Among 11 films with (11-20) faces, we look for one that reaches an ionisation energy of 5.090 eV, within 0.060 eV, calculating each candidate with PBEsol in VASP 6.6.1.

We know the band gap of each candidate from earlier calculations, and the table shows these values.

```
candidate          crystal structure                   film  band gap (eV)
MgPbO3(11-20)                    R3c                  5.4 Å           0.86
ZnS(11-20)                    P6_3mc                  9.5 Å           2.56
Sn2Pb3Se4S(11-20)                R3m                  8.5 Å           0.82
ScAlMgO4(11-20)                  R3m                  8.1 Å           3.65
Ga4Sb2AsN(11-20)                   –  8 Å, N at the surface           0.29
NaGdSeS(11-20)                   R3m                  4.1 Å           1.88
MgBeSe2(11-20)                  P3m1                 11.6 Å           2.86
AlB3N4(11-20)                   P3m1                  4.0 Å           1.66
HgCdTe2(11-20)                  P3m1                  9.2 Å           1.17
Ga2InAs2P(11-20)                P3m1                  8.1 Å           1.07
AlGaIn3As5(11-20)                R3m                  6.3 Å           0.35
```

Earlier results for films with (11-20) faces show that those with a larger band gap mostly have a higher ionisation energy, and this guides the choice of the next candidate.

1. The search starts with MgPbO3(11-20), whose ionisation energy comes out as 6.801 eV.
2. A smaller band gap should bring the value down, so we try Ga4Sb2AsN(11-20) (0.29 eV) and find 4.644 eV.
3. A linear estimate gives a band gap of about 0.41 eV. AlGaIn3As5(11-20) comes nearest among the remaining candidates, with 0.35 eV, and its result is 5.053 eV.

So the search ends here, with the crystal it looks for.